For Ta3W5 (Pmmm), the share of W replaced by Nb giving a lattice parameter c of 9.1126 Å within 0.0080 Å is sought through LDA calculations in VASP 6.6.1. We considered exclusively the values 0, 20, 60, 80 and 100 %.

At 0 %, the initial calculation yields 9.0127 Å.

With the first run at an extreme setting falling short of the target, the search continues only toward the remaining side. At 60 %, the value is 9.1078 Å.

Agreement with the target of 9.1126 Å is within the tolerance, which concludes the search after two runs.